# Selection of a crystal by minimum direct gap from crystals that contain aluminium

The task was to identify which of 10 crystals that contain aluminium has a minimum direct gap of 2.0 eV within 0.1 eV. The minimum direct gap was computed successively for individual candidates with HSEsol in the unnamed plane-wave code. Prior to these calculations, the geometries were relaxed with PBEsol. The known values of the mean atomic mass for the candidates are given in the following table.

| candidate | structure | mean atomic mass (u) |
|---|---|---|
| Y3AlN4 | P3m1 | 44 |
| AlInO3 | R-3c | 38 |
| YAlBi2O6 | P4/mmm | 63 |
| Al2In3Sb5 | Imm2 | 101 |
| Al3In2Sb5 | R3m | 92 |
| Al2GaIn2Sb5 | R3m | 96 |
| AlGa2SbAs2 | Imm2 | 73 |
| Sc2AlN3 | P-3m1 | 26 |
| Al8As4P3N | R3m | 39 |
| ScAl2N3 | P6_3mc | 23 |

Earlier results establish a tendency within crystals that contain aluminium: those with a higher mean atomic mass mostly have a smaller minimum direct gap. The candidates were chosen with this in mind.

The calculation for Al2GaIn2Sb5, taken first, gives 0.6 eV.

To raise the result, we selected a crystal with a lower mean atomic mass: YAlBi2O6, at 63 u. Its calculation yields 0.7 eV.

Since the result is too low, AlInO3, whose mean atomic mass is lower at 38 u, was calculated next, giving 3.7 eV.

Fitting a straight line to the last two points, the target corresponds to a mean atomic mass near 52 u. Y3AlN4 (P3m1), at 44 u, is the nearest candidate left and yields 3.1 eV.

The search concluded without a match. On the basis of the results obtained and the rule that guided the selection, the desired crystal should have a mean atomic mass between 44 u and 63 u, but none of the untried candidates falls within this interval. The closest result was that of Y3AlN4 (P3m1), at 3.1 eV.